A target elastic constant C12 among crystals that contain copper

This section seeks, among 10 crystals that contain copper, one whose elastic constant C12 is 154 GPa within 5 GPa. Each candidate is calculated in turn with PET-OMAD-S in UPET. From earlier calculations, the formation energy is available for every candidate. These values appear in the table that follows.

| candidate | structure | formation energy (eV/atom) |
|---|---|---|
| AlCuRu | half-Heusler | 0.2448 |
| CdCu3Se2S2 | P3m1 | -0.2001 |
| CuRu | P4/mmm | 0.3992 |
| K3Cu3P2 | R-3m | -0.3047 |
| CdCu2GeTe4 | I-4 | -0.1090 |
| CaCu2SiTe4 | I-42m | -0.3419 |
| ScCu2Si2 | I4/mmm | -0.5663 |
| InCuAu2 | P3m1 | 0.0573 |
| Ga3Cu2 | P-3m1 | -0.0598 |
| Li6GaCu | P-6m2 | -0.0677 |

Within crystals that contain copper, earlier results show that the elastic constant C12 is mostly higher where the formation energy is higher. This tendency guides the selection.

1. First, Li6GaCu is calculated, giving an elastic constant C12 of 25 GPa.
2. With the value too low, CuRu follows, having a higher formation energy of 0.3992 eV/atom. It gives 270 GPa.
3. Linear estimation from the last two results gives a formation energy of about 0.1781 eV/atom. Of the remaining crystals, AlCuRu, at 0.2448 eV/atom, lies nearest, and it yields 152 GPa.

The tolerance is satisfied, which identifies this crystal as the one the search was looking for.